Candidates: 12 yttrium-doped crystals. The change in volume per atom of each is calculated in turn with PBEsol in the unnamed code until one reaches 5.61 % within 0.10 %. For each candidate, distance to the site's neighbours is already available from earlier calculations:

| candidate | crystal structure | defect | mean distance to neighbours (Å) |
|---|---|---|---|
| VO2 | P4_2/mnm | Y-doped, cell of 24 atoms | 2.1833 |
| ThBiSe | P4/nmm | Y-doped, cell of 24 atoms | 3.1909 |
| Sc2O3 | C2/m | Y-doped, cell of 45 atoms | 2.2417 |
| Pt | fcc | Y-doped, cell of 36 atoms | 2.8072 |
| HfNbC2 | P4/mmm | Y-doped, cell of 32 atoms | 2.3312 |
| Gd2O3 | Ia-3 | Y-doped, cell of 40 atoms | 2.2795 |
| MgO2 | Pa-3 | Y-doped, cell of 48 atoms | 2.2392 |
| ScTaO4 | P2/c | Y-doped, cell of 24 atoms | 2.2301 |
| Th3Na | Cu3Au type | Y-doped, cell of 32 atoms | 3.4967 |
| HfN | rock salt | Y-doped, cell of 32 atoms | 2.3188 |
| ZrHf3O8 | P-42m | Y-doped, cell of 48 atoms | 2.2352 |
| HfNF | half-Heusler | Y-doped, cell of 48 atoms | 2.3111 |

Guide for yttrium-doped crystals: a larger distance to the site's neighbours mostly means a smaller change in volume per atom, according to earlier results.

First run: Y-doped Sc2O3, giving 1.41 %. The last value is too low. Moving to a smaller distance to the site's neighbours, the next candidate is Y-doped VO2, with 2.1833 Å. It gives 5.57 %. This is the crystal sought, and the search ends.